**Finding the number of layers that gives GaInSeS (R3m) a chosen band gap**

The task was to set the number of layers so that GaInSeS (R3m) had a band gap of 1.104 eV, within 0.080 eV. Calculations with HSE06@PBE in GPAW answered it. Before these calculations, the structures were relaxed with PBE+D3(BJ). The available settings were 1, 2, 3 and 4 layers. No others could be used.

At 1 layer, the first run gave 2.700 eV. The first run sat at the edge of the available settings, and its value came out too high. That left one side to search. 2 layers came next and gave 1.961 eV. That moved toward the target, but too little. We went further, to 3 layers. It gave 1.500 eV. The result improved but did not reach the target. At 4 layers, further along, we got 1.115 eV. This lay within the tolerance of the target, so we stopped.